# Pressure as a control on the band gap of Al2GaN3 (P4/nmm)

Using LDA in SIESTA, we look for the pressure that brings the band gap of Al2GaN3 (P4/nmm) to 2.695 eV, within 0.030 eV. The structures come from an earlier relaxation with r2SCAN. Here the calculation accepts only a few settings, namely 0, 5, 10 and 20 GPa.

The first run, at 0 GPa, gives 2.166 eV.

Our first choice is the setting at one end of the range, and the result is too low. Only one side is left to search. We continue with 5 GPa, which gives 2.310 eV.

If we draw a straight line through the last two results, it hits the target near 18.4 GPa. At 20 GPa, the nearest setting, we obtain 2.695 eV.

That value lies close enough to the target, 2.695 eV, and we stop after three runs.